Selecting from sheets that contain sulfur a crystal of given minimum direct gap

The question is which of 12 sheets that contain sulfur has a minimum direct gap of 2.0 eV, to within 0.1 eV. The minimum direct gap is calculated for one candidate at a time with VASP 6.6.1 at the rev-vdW-DF2 level. For each candidate the mean nearest-neighbour distance has been computed before, and the results are set out here.

| candidate | form | mean nearest-neighbour distance (Å) |
|---|---|---|
| W3MoSeS7 | single layer | 2.4215 |
| GeSnTeS | 2 layers | 2.6577 |
| ZrS3 | single layer | 2.3479 |
| BiSbTe2S | 2 layers | 2.9044 |
| W3Se2S4 | single layer | 2.4416 |
| ZnSnSeS | 3 layers | 2.5037 |
| GaSb3Te2SeS3 | single layer | 2.6698 |
| As2S3 | 2 layers | 2.2938 |
| PdPt3S8 | 2 layers | 2.3950 |
| Hf2SnS6 | 2 layers | 2.5268 |
| Hf2Se3S | 3 layers | 2.6059 |
| Bi3SbTeSe3S2 | single layer | 2.8444 |

Among sheets that contain sulfur, a larger mean nearest-neighbour distance has generally gone together with a smaller minimum direct gap in earlier results. The search makes use of this.

For ZnSnSeS, the first crystal calculated, the minimum direct gap is 1.2 eV. Being too low, the result points towards a smaller mean nearest-neighbour distance. The choice falls on As2S3 (2.2938 Å), which gives 1.9 eV. As the value lies within the tolerance of the target, this crystal is the one sought, found after two runs.